Goal: find the pressure that gives Zr3HfO8 (Cmmm) a lattice parameter c of 3.5829 Å, to within 0.0020 Å. Method: PET-MAD-S 1.6 in UPET. Runs are possible only at 0, 2, 4 and 6 GPa.

First run: 0 GPa. Result: 3.5885 Å. The current result is too high. We know that pressure usually shortens the lattice parameters. So we move to 4 GPa. The result there is 3.5700 Å. A straight line through the last two runs reaches the target at about 1.2 GPa. The nearest available setting is 2 GPa. It gives 3.5791 Å. Result: no setting works. 0 GPa and 2 GPa sit next to each other and bracket 3.5829 Å. Neither is close enough. The nearest is 2 GPa at 3.5791 Å. Interpolating linearly between them gives about 1.2 GPa.